We want the strain along [100] under uniaxial stress at which Ga2SbAs (Pmc2_1) has a volume per atom of 25.37 Å³, within 0.02 Å³. To find it, runs are made with SevenNet-0+D3(BJ) in SevenNet 0.13.0. Only the settings -2, -1, 0, +1 and +2 % are available for calculation.

The search starts at +1 %. The result there is 25.69 Å³. As things stand the result is too high. We know that stretching a crystal usually gives it more volume, and this points towards 0 %. That setting gives 25.59 Å³.

A straight line through the last two runs reaches the target at about -2.2 %. The nearest available setting is -2 %, which gives 25.38 Å³. Since this is close enough to 25.37 Å³, the search ends at this point.

Below, the runs just described are listed in the order in which they took place.

| strain (%) | volume per atom (Å³) |
|---|---|
| 1 | 25.69 |
| 0 | 25.59 |
| -2 | 25.38 |